**Searching crystals that contain nitrogen for a given elastic constant C44**

Out of 10 crystals that contain nitrogen, which one has an elastic constant C44 of 77 GPa, within 5 GPa? We calculate elastic constant C44 one candidate at a time with SevenNet-0 in SevenNet. For each candidate, the formation energy is already known from earlier calculations, as shown in the table.

| candidate | structure | formation energy (eV/atom) |
|---|---|---|
| TiNbN2 | P-6m2 | -1.31 |
| AlN | zinc blende | -1.44 |
| TaNb2VN4 | P4/mmm | -0.90 |
| NaAuC2N2 | R-3 | -0.11 |
| TiVMoN3 | P3m1 | -1.01 |
| V3Ga3N8 | P-6 | -0.46 |
| TiNbCN | P3m1 | -0.82 |
| Al2GaBN4 | P3m1 | -0.92 |
| Zr2HfN3 | P-3m1 | -1.74 |
| BaZnNF | P4/nmm | -1.50 |

So to pick the next candidate, we lean on what earlier results show for crystals that contain nitrogen: those with a higher formation energy mostly have a lower elastic constant C44.

The first candidate is TiVMoN3, which gives 95 GPa. The value being too high, the search turns to TiNbCN, which has a higher formation energy (-0.82 eV/atom). Its calculated value is 74 GPa. That does it: TiNbCN gives 74 GPa, which meets the target of 77 GPa after two runs.